For Ge3Sb2Te3S3 (Cm), the aim is an in-plane stress of -0.57 GPa, within 0.08 GPa. The question is what biaxial strain in the (100) plane gets there, and SevenNet-l3i5 calculations in SevenNet answer it. Here the choice is restricted: a run can be set up at -1.5, -0.75, +0.75 and +1.5 %, but nowhere else.

The first run, at -1.5 %, gives -0.82 GPa. It is well established that more stretching needs more tensile stress. Given that the current value is too low, -0.75 % is the natural next choice, and it yields -0.40 GPa. Neither -1.5 % nor -0.75 % lands within the tolerance, although these neighbouring settings give results on either side of -0.57 GPa. The nearer one is -0.75 %, with -0.40 GPa. Interpolating in a straight line, the target would be reached at about -1.05 %.